At which strain along [010] under uniaxial stress does Si2N2O (Cmc2_1) have a transverse strain of -0.202 %, within 0.030 %? Calculations with PBE in CP2K 2026.2 provide the answer. The calculations can only be run at the following settings: -2.4, -1.2, +1.2 and +2.4 %.

The search begins at -2.4 %, where the value is 0.296 %.

Our current result is too high. We know from physics that a crystal that is stretched in one direction usually shrinks across it. This points to +1.2 % as the next setting, and the calculation gives -0.193 %.

The result therefore meets the target of -0.202 % within the tolerance, and we end the search.